## Finding a crystal with a given mean nearest-neighbour distance among crystals of space group C2/m that contain selenium

Below, 10 crystals of space group C2/m that contain selenium are examined one at a time until one has a mean nearest-neighbour distance within 0.020 Å of 3.081 Å. Each mean nearest-neighbour distance is calculated with PET-OMat-S in UPET 0.3.1.

Before the search, we already know the mean atomic mass of each candidate, as listed below.

```
candidate   mean atomic mass (u)
Sn4TeSe2S                  99.06
Cr3Se4                     67.41
Pb5Te4Se                  162.54
Pb4Te2SeS                 149.38
Ge4Te2SeS                  82.09
SnPb5Se6                  135.71
LiPSe2                     48.96
Ge6Te2Se3S                 80.00
Ti3SiSe8                   66.95
Ge5TeSe4                   80.66
```

In earlier results for crystals of space group C2/m that contain selenium, the mean nearest-neighbour distance was mostly larger when the mean atomic mass was higher. The next candidate is chosen with this in mind.

1. Starting with Ge4Te2SeS, we obtain 2.834 Å.
2. The value lies below the target. The next candidate, Sn4TeSe2S, has a higher mean atomic mass of 99.06 u and yields 3.009 Å.
3. Too low. Moving to a higher mean atomic mass, the search takes SnPb5Se6, at 135.71 u, which returns 3.071 Å.

This crystal is the one the search was for. It took three runs to find it.